The target is a band gap of 1.470 eV for Pd2TeSeS2 (single layer), to within 0.020 eV. The setting varied is biaxial strain in its plane, and each run uses r2SCAN in GPAW 26.7.0. Structural relaxation preceded these calculations and was done with PBE. Calculations are available only at the following settings: -1, 0, +1 and +2 %.

The first run, at 0 %, gives 1.345 eV. Since one run cannot show the direction, a second is made at +2 % after this low value. It returns 1.082 eV. On a straight line through the previous two results the target falls at about -1.0 %. Running at -1 %, the nearest setting, gives 1.476 eV. -1 % is the answer: it gives 1.476 eV, close enough to 1.470 eV, after three runs.

The table below gives every run in the sequence in which it was performed.

```
strain (%)  band gap (eV)
0                   1.345
2                   1.082
-1                  1.476
```